Here we want to know what strain along [0001] under uniaxial stress brings the volume per atom of TaSiC2 (P3m1) to 12.319 Å³, within a tolerance of 0.006 Å³. Each step is a calculation with PET-OMAD-S using UPET. In this tutorial, the only settings we can run are 0, +0.75, +1.5 and +2.25 %.

As a first run, we take 0 %. This gives 12.197 Å³. So far the value is too low. Since stretching a crystal usually gives it more volume, the next setting should lie on the side this points to, so we try +1.5 %. It gives 12.275 Å³. From the last two runs, a linear estimate puts the target at roughly +2.35 %. We take +2.25 %, the nearest available setting, and obtain 12.319 Å³. Since this lies within the tolerance, no further runs are needed.